How the strain along [100] under uniaxial stress can be chosen to give Mg3Te2Se (Imm2) a required band gap

Our question concerns Mg3Te2Se (Imm2): for which strain along [100] under uniaxial stress is its band gap equal to 3.125 eV, within a tolerance of 0.010 eV? We answer it by calculation, using VASP 6.6.1 with HSE06+D3(BJ). The geometry of each crystal was fixed in advance by a relaxation with PBEsol. In the present case, a calculation can be run at -1.5, 0, +1.5 and +3 % only.

Our starting point is 0 %, which gives 3.003 eV. The value is below the target, but one run alone does not show which way to move. A second run at +1.5 % yields 3.067 eV. Assuming a straight line through the two most recent points, we expect the target at about +2.9 %. The run at +3 %, the nearest available setting, gives 3.121 eV. With this result the target is met within the tolerance. In total the search required three runs.